The question is which biaxial strain in the (0001) plane gives Zn2CdHgS4 (P3m1) a mean nearest-neighbour distance of 2.419 Å, to within 0.001 Å. I answered it with PBE calculations in GPAW. Runs are only available at -3, -2, -1 and 0 %.

A first run at 0 % gives 2.432 Å. The value is too high, and since stretching a crystal usually moves its atoms apart, the next run uses -1 %. It gives 2.426 Å. A straight line through the last two runs reaches the target at about -2.2 %. The nearest available setting is -2 %, which gives 2.419 Å. That meets the target of 2.419 Å within the tolerance, so no further runs are needed.

The runs described above, in order:

```
strain (%)  mean nearest-neighbour distance (Å)
0                                         2.432
-1                                        2.426
-2                                        2.419
```